Finding the biaxial strain in the (001) plane that gives Sr2HfTiO6 (Amm2) a target minimum direct gap

We look for the biaxial strain in the (001) plane at which Sr2HfTiO6 (Amm2) has a minimum direct gap of 3.04 eV, within 0.01 eV, and run PBEsol calculations in VASP to find it. The data set contains runs at -2.4, -1.6, -0.8 and 0 % only.

The first run, at -1.6 %, gives 3.01 eV. Since the value is too low and one run gives no direction, the next run goes to 0 %. It returns 2.95 eV.

A linear estimate from the last two runs puts the target near -2.40 %. We run at -2.4 %, the closest setting available, and obtain 3.04 eV. With this result inside the tolerance, the search is complete.